For Ga3InSe2S2 (P3m1), the lattice parameter c depends on the pressure. The search seeks a lattice parameter c of 15.8998 Å, within 0.0500 Å. The calculations use VASP with PBE+D3(BJ). The possible settings are 0, 1.5, 3 and 6 GPa. Values between them were not calculated.

At 1.5 GPa, the first result is 15.5129 Å.

The result so far was too low. Since pressure usually shortens the lattice parameters, the next run used 0 GPa. It gave 15.8941 Å. The result lies within the tolerance. No further runs were needed.